# Searching among films with (100) faces that contain oxygen for a set value of electron affinity

The goal is to find, among 9 films with (100) faces that contain oxygen, a crystal with an electron affinity of 4.246 eV. A deviation of 0.090 eV is accepted. The electron affinity of each candidate is computed separately with vdW-DF-C09 in SIESTA. The geometries used here come from an earlier relaxation with PBEsol. For each candidate, the band gap is already available from earlier calculations. These values are collected in the following table.

\begin{tabular}{lrrr}
\hline
candidate & crystal structure & film & band gap (eV) \\
\hline
Mg2Si2SeO5(100) & – & 12 Å, Se at the surface & 0.83 \\
VSnO4(100) & Cmmm & 13.0 Å & 0.25 \\
YNbO4(100) & P2\_1 & 15.3 Å & 2.48 \\
SrHfO3(100) & I4/mcm & 8.6 Å & 3.76 \\
MgSiO3(100) & – & 12 Å, O at the surface & 4.53 \\
SiGeO4(100) & P-42\_1m & 8.6 Å & 2.79 \\
Mg2Si2SO5(100) & – & 12 Å, S at the surface & 2.52 \\
Ba2SnPbO6(100) & – & 9 Å, O at the surface & 0.33 \\
In2O3(100) & Pbcn & 15.9 Å & 0.96 \\
\hline
\end{tabular}

Within films with (100) faces that contain oxygen, the band gaps and electron affinities from earlier results mostly move in opposite directions. A larger band gap thus points to a smaller electron affinity. This guides which candidate is tried next.

First, SrHfO3(100) is calculated. The result is 2.068 eV. The value is below the target. The next candidate needs a smaller band gap. In2O3(100) has 0.96 eV and gives 5.015 eV. This is too high. A crystal with a larger band gap is next: Mg2Si2SO5(100), with 2.52 eV. It gives 3.382 eV. Too low, so we move to a smaller band gap. The candidate is YNbO4(100), at 2.48 eV. The calculation yields 4.229 eV. The tolerance is met by this crystal. The search took four runs in total.